**Search over biaxial strain in the (0001) plane for the mean nearest-neighbour distance of WS2 (P6_3/mmc)**

Target: a mean nearest-neighbour distance of 2.4318 Å for WS2 (P6_3/mmc), within 0.0010 Å. Setting varied: biaxial strain in the (0001) plane. Method: optB86b-vdW in VASP. Values are available at -2.4, -1.2, 0, +1.2 and +2.4 %. Other settings have no entries.

The search begins at 0 %, with a result of 2.4152 Å. The current value is too low. The next setting is +2.4 %, because stretching a crystal usually moves its atoms apart. The result is 2.4313 Å. The result is within the tolerance, so no further run is needed.